### Volume per atom of Ba2SnO4 (I4/mmm) as a function of pressure

Question: at which pressure does the volume per atom of Ba2SnO4 (I4/mmm) reach 16.214 Å³, within 0.030 Å³? Calculations with PBEsol in VASP 6.6.1 answer it. The set of possible settings is fixed. It consists of 0, 1.5, 3 and 4.5 GPa.

Start at 1.5 GPa. Result: 16.005 Å³. Because pressure lowers the volume per atom and the current value is too low, the next setting to try is 0 GPa. This yields 16.216 Å³. The tolerance is met. The search stops here. For exactly 16.214 Å³, interpolation gives about 0.01 GPa.